I searched for the pressure at which the change in volume per atom of MoB2 (P6/mmm) is −4.44 %, give or take 0.20 %, using PBE in Quantum ESPRESSO 7.5. Only 5, 10, 15 and 20 GPa are available as settings for these runs.

At 5 GPa, the first result was −1.60 %.

After the first result came back too high at an end of the range, the search could only go one way. 15 GPa was next in line and returned −4.44 %.

That meets the target: at 15 GPa, the value is −4.44 %. It took two runs.